We look for the strain along [001] under uniaxial stress that brings the volume per atom of TiSi (Pnma) to 14.84 Å³, with a tolerance of 0.01 Å³. Each run uses r2SCAN in VASP. Only the settings -1, 0, +1 and +2 % are available for runs.

The first run, at +2 %, gives 14.93 Å³. So far the result is too high. We know that stretching a crystal usually gives it more volume. This tells us which side to search, and the next run uses 0 %, which gives 14.76 Å³. A straight line through the last two runs reaches the target at about +0.9 %. The nearest available setting is +1 %, which gives 14.84 Å³. With this result the search is complete.

For reference, the table below repeats each run from this section in the order in which it was performed.

```
strain (%)  volume per atom (Å³)
2                          14.93
0                          14.76
1                          14.84
```